Which of the crystals of space group I-42d has the wanted minimum direct gap

We look for a crystal with a minimum direct gap of 7.04 eV within 0.20 eV among 9 crystals of space group I-42d. Each candidate gets its own r2SCAN0 calculation in VASP. A relaxation with HSE06 provides the crystal structures used here.

We start from the known mean atomic mass of all candidates:

| candidate | mean atomic mass (u) |
|---|---|
| SiO2 | 20 |
| InCuTe2 | 108 |
| GaCuSe2 | 73 |
| GaAgTe2 | 108 |
| GeO2 | 35 |
| GaCuS2 | 49 |
| ZnGeP2 | 50 |
| AlAgSe2 | 73 |
| SnO2 | 50 |

For crystals of space group I-42d, earlier results link a higher mean atomic mass mostly to a smaller minimum direct gap. We pick candidates with this in mind.

The search begins with AlAgSe2 and obtains 3.28 eV.

We need a lower mean atomic mass and take SiO2, with 20 u. It returns 8.66 eV.

Fitting a straight line to the last two results places the target at a mean atomic mass of about 36 u. GeO2, at 35 u, is the closest of those left, and its result is 7.14 eV.

This meets the target 7.04 eV, so this crystal is the one we look for. The search ends after three runs.